The task is to find the pressure that gives Si (P6_3/mmc) an elastic constant C11 of 220.1 GPa, to within 2.0 GPa. The elastic constant C11 is calculated with PBEsol in Quantum ESPRESSO. Calculations can be run only at the settings 0, 2, 4 and 8 GPa.

The search starts at 4 GPa, where the value is 203.8 GPa.

The first result is too low. A second run at 0 GPa is needed to see the trend, and it gives 185.7 GPa.

A linear estimate from the last two runs puts the target near 7.6 GPa. We run at 8 GPa, the closest available setting, and obtain 220.1 GPa.

The result falls within the tolerance around the target. The search is complete after three runs.

The runs discussed so far are summarised in the table below, in the sequence in which they were performed.

```
pressure (GPa),C11 (GPa)
4,203.8
0,185.7
8,220.1
```